Finding a crystal with a target surface energy among films that contain niobium

The question here is which of 11 films that contain niobium has a surface energy of 1.858 J/m², within 0.070 J/m². The surface energy was calculated with PBE in VASP, for one candidate at a time.

For each candidate, the mean nearest-neighbour distance is already known from earlier calculations, as listed below.

| candidate | crystal structure | film | mean nearest-neighbour distance (Å) |
|---|---|---|---|
| LuNbO4(001) | P2_1 | 10.7 Å | 2.0075 |
| Nb3Al8(110) | C2/m | 3.5 Å | 2.6582 |
| ScNbO4(001) | I4_1/a | 10.6 Å | 1.9219 |
| Li2NbBiO6(11-20) | R-3 | 5.3 Å | 1.9535 |
| TaNbP2(100) | Imm2 | 6.6 Å | 2.4818 |
| Nb3W(110) | Fm-3m | 9.2 Å | 2.7375 |
| ZrHfNbN3(010) | Imm2 | 4.5 Å | 2.2084 |
| NbVO4(100) | P-42_1m | 7.1 Å | 1.9035 |
| NbC(0001) | P6_3/mmc | 4.4 Å | 2.1492 |
| Ta2NbSiC2(110) | I4mm | 6.6 Å | 2.1937 |
| NbW2Mo2(100) | C2/m | 6.5 Å | 2.6448 |

For films that contain niobium, earlier results indicate that the surface energy is mostly higher where the mean nearest-neighbour distance is larger. The choice of candidates follows this trend. The first candidate is NbW2Mo2(100), whose surface energy comes out as 3.449 J/m². The value lies above the target. A crystal with a smaller mean nearest-neighbour distance is therefore next: LuNbO4(001), whose mean nearest-neighbour distance is 2.0075 Å. It gives 1.706 J/m². The linear estimate based on the last two results is a mean nearest-neighbour distance of about 2.0631 Å. We therefore calculated NbC(0001), whose mean nearest-neighbour distance of 2.1492 Å is the closest among those left, and obtained 1.888 J/m². The search is complete: this is the crystal being looked for.